## Finding the thickness of a film with (110) faces that gives LiF (rock salt) a wanted electron affinity

The task: find the thickness of a film with (110) faces at which LiF (rock salt) has an electron affinity of 0.715 eV, to within 0.003 eV. Each run is an rSCAN calculation in GPAW 26.7.0. The choice is limited to 4.3, 7.2, 10.1 and 12.9 Å, the only settings at which runs can be made.

A first run at 7.2 Å gives 0.735 eV. Too high. To learn which way to move, we run a second time at 4.3 Å and get 0.831 eV.

The result moved away from the target. The next run is on the other side, at 12.9 Å, and gives 0.715 eV. This is within the tolerance, so the search stops here.